# Data on NbGa3 (I4/mmm): volume per atom versus biaxial strain in the (001) plane

This section follows a search for the biaxial strain in the (001) plane that brings the volume per atom of NbGa3 (I4/mmm) to 15.519 Å³, with a tolerance of 0.040 Å³, based on PBEsol runs in GPAW. Runs are available at -1.5, -0.75, 0, +0.75 and +1.5 % and at no other settings, which means the setting in question can only be one of these.

The initial run is made at +0.75 % and gives 15.709 Å³. It is known that stretching a crystal usually gives it more volume. With the current value too high, this pointed the search toward 0 %, and the run there gave 15.526 Å³. This lies within the tolerance, so the search ends here after two runs.